The aim is the biaxial strain in the (11-20) plane at which YZn3As2P (P-6m2) has a band gap of 0.395 eV, within 0.009 eV. Runs with LDA in GPAW are used to find it. Runs are available only at 0, +0.75, +1.5 and +2.25 %.

A first calculation at 0 % yields 0.505 eV. The starting setting lay at the limit of the range, and its value exceeded the target. All remaining candidates lay on one side of it. +0.75 % was tried next and gave 0.453 eV. By a straight line through the two latest values, the target lies at about +1.59 %. At +1.5 %, the nearest setting, the result is 0.391 eV. This lies within the tolerance of the target, so the search ends.